## Dependence of the maximum atomic spin moment of Cs2MnAuCl6 (P-3m1) on pressure

This experiment determines, with PBE in GPAW, the pressure at which Cs2MnAuCl6 (P-3m1) has a maximum atomic spin moment within 0.009 μB of 3.846 μB. The protocol allows calculations at 0, 2, 4, 6 and 8 GPa and at no intermediate or further settings.

Run 1, at 0 GPa, gives 4.019 μB.
The first run used an end setting of the range and its result was too high, so only settings on one side remain. The next is 2 GPa, which gives 3.973 μB.
A straight line through the last two runs reaches the target at about 7.5 GPa. The nearest available setting is 8 GPa, which gives 3.843 μB.
This is within the tolerance, and the search ends.